Strain along [110] under uniaxial stress as a control on the volume per atom of CsPbBr3 (cubic perovskite)

This search looks for the strain along [110] under uniaxial stress that brings the volume per atom of CsPbBr3 (cubic perovskite) to 40.082 Å³ within 0.030 Å³. All runs use PBEsol in VASP 6.6.1. The available settings were limited to -3, -1.5, 0 and +3 %.

With the setting at 0 %, the first result is 40.371 Å³. With the value too high, the choice of the next setting follows from the fact that stretching a crystal usually gives it more volume. It is -3 %, with a result of 40.088 Å³. That result lies close enough to 40.082 Å³, so no further run is needed.